We look for the biaxial strain in the (001) plane at which ZrO2 (P4_2/nmc) has a maximum zone-centre phonon frequency without LO shift of 634.34 cm⁻¹, within 1.00 cm⁻¹, using PBEsol calculations in VASP. Calculations are available only at the following settings: 0, +1.2, +2.4 and +3.6 %.

A first calculation at +3.6 % yields 618.18 cm⁻¹.

Starting at an extreme setting gave a value below the target. The remaining candidates therefore all lie on one side, and +1.2 % is tried next. The result is 633.97 cm⁻¹.

Here the result meets the tolerance, and the search ends.